Setting the mean nearest-neighbour distance of GeBi2Sb2Te7 (P3m1) by variation of biaxial strain in the (0001) plane

The aim is to find the biaxial strain in the (0001) plane that brings the mean nearest-neighbour distance of GeBi2Sb2Te7 (P3m1) to 3.1071 Å, within a tolerance of 0.0030 Å. The calculations are carried out with rev-vdW-DF2 in CP2K. Calculations could be carried out only at the following settings: -3, -1.5, 0, +1.5 and +3 %.

At -3 %, the result was 3.0567 Å. It is known that stretching a crystal usually moves its atoms apart. As the present value is too low, the search moved to 0 %, which gave 3.0892 Å.

The last two results, joined by a straight line, indicate roughly +1.7 %. At +1.5 %, the closest setting, the result was 3.1058 Å. This result falls within the accepted tolerance around the target of 3.1071 Å. No further setting was tested.